**Finding the pressure that gives PtPb4 (P4/nbm) a chosen mean nearest-neighbour distance**

Using UPET 0.3.1 with PET-OMAD-S, we search for the pressure at which PtPb4 (P4/nbm) reaches a mean nearest-neighbour distance of 2.840 Å, within 0.003 Å. Calculations are available only at the following settings: 0, 1.5, 3, 4.5 and 6 GPa.

At 0 GPa, the first calculation gives 2.902 Å. The value so far is too high. Since pressure usually brings the atoms closer together, the next setting should lie on the side this indicates, so we try 3 GPa. It gives 2.870 Å. If we draw a straight line through the last two results, it meets the target near 5.8 GPa. We run at 6 GPa, the closest setting available, and obtain 2.842 Å. With this, the target of 2.840 Å is met within the tolerance, and the search is complete.